For TaNb3N4 (Fmm2), we look for the share of N replaced by B that brings the distance to the site's neighbours to 2.2628 Å, within 0.0010 Å. Each run uses PBE in CP2K. The settings we can actually compute are 0, 8.33, 12.5 and 25 %, and that is the full list.

Running first at 12.5 %, we get 2.2502 Å.

That is too low, and one run doesn't tell us which way to go, so we try 0 % next, which gives 2.2357 Å.

Fitting a straight line to the last two results, we land at roughly 23.4 %. The closest setting is 25 %, and there we get 2.2632 Å.

We now hit 2.2628 Å within the tolerance, which finishes the search after three runs.